Locating a wanted ionisation energy among films with (010) faces

Which of 12 films with (010) faces has an ionisation energy of 5.2 eV, within 0.1 eV? The ionisation energy is calculated with HSE06@PBE in GPAW 26.7.0, one candidate at a time. Structural relaxation had been done earlier, with PBEsol.

Earlier calculations give the following band gap for each of the candidates.

| candidate | crystal structure | film | band gap (eV) |
|---|---|---|---|
| MgSnO2(010) | P2_1/m | 3.6 Å | 2.82 |
| MgZnCdO3(010) | Cm | 8.3 Å | 2.91 |
| Ga5AsP4(010) | Cm | 7.8 Å | 1.87 |
| AgBi2S3Cl(010) | P2_1/m | 9.9 Å | 2.07 |
| AlAsN2O(010) | Cc | 11.6 Å | 3.64 |
| ZrHfO4(010) | Pmmn | 7.1 Å | 5.41 |
| MgCd3S4(010) | P2_1/m | 7.6 Å | 1.45 |
| Pb5SeS4(010) | Immm | 8.9 Å | 1.33 |
| LiBeBO3(010) | P-1 | 4.0 Å | 5.97 |
| AlGaInN3(010) | Cm | 14.7 Å | 2.37 |
| AgPS3(010) | C2/m | 13.5 Å | 2.60 |
| Ge2TeS(010) | Cm | 4.0 Å | 1.50 |

In earlier results for films with (010) faces, a higher ionisation energy is mostly found together with a larger band gap. This helps in picking the next candidate.

AgBi2S3Cl(010) is calculated first. Its ionisation energy is 5.9 eV. This is above the target, and Pb5SeS4(010) is chosen next for its smaller band gap of 1.33 eV. It yields 4.7 eV. The last two results, joined by a straight line, point to a band gap of about 1.64 eV. Running Ge2TeS(010) (1.50 eV), the nearest remaining, gives 5.2 eV. This matches the target of 5.2 eV, so the search stops with this crystal.